The lattice parameter b of SiH9C3Cl (P2_1/m) is to be brought to 7.36 Å, within 0.02 Å, by a suitable choice of pressure. The calculations use rVV10 in the unnamed code. For this question the available settings are 0, 0.5, 1 and 1.5 GPa. No other values can be computed.

The search starts at 1.5 GPa, with a result of 7.23 Å. Here the value is too low, and pressure usually shortens the lattice parameters. This points to 0.5 GPa as the next setting, which yields 7.40 Å. The target falls between the values at 0.5 GPa and 1.5 GPa. A run at 1 GPa, between the two, gives 7.31 Å. No setting reaches the target of 7.36 Å. The neighbouring settings 0.5 GPa and 1 GPa give results on either side of it, but neither lies within the tolerance. The closer of the two is 0.5 GPa, with 7.40 Å. A straight line between the two results crosses the target at about 0.72 GPa.